Search among crystals of space group I4/mmm for a prescribed density

PET-OMAD-S calculations in UPET are used to identify, among 13 crystals of space group I4/mmm, a crystal whose density equals 5.627 g/cm³ within 0.300 g/cm³. One candidate is calculated at a time. Known values of the mean atomic mass are given for all candidates in the following table.

```
candidate,mean atomic mass (u)
CaCu2Si2,45
NbPd3,103
Hf2Cd,156
Ba2HfO4,74
Ti2Cd,69
Y2Sc2GaN5,41
LaSc3N4,41
ZrHf2C3,81
Sr2Hg,125
Pd2Mo,103
Bi4Sb,192
HfPd2Si2,90
Mg3ZnSe2S2,45
```

Candidates are selected on the basis that, for crystals of space group I4/mmm, earlier results mostly link a higher mean atomic mass with a higher density.

A value of 9.698 g/cm³ is obtained for HfPd2Si2, the first candidate. The value exceeds the target, so a candidate with a lower mean atomic mass is chosen. For Y2Sc2GaN5 (41 u), 5.505 g/cm³ is obtained. This result is within the tolerance, so this crystal was identified as the one sought.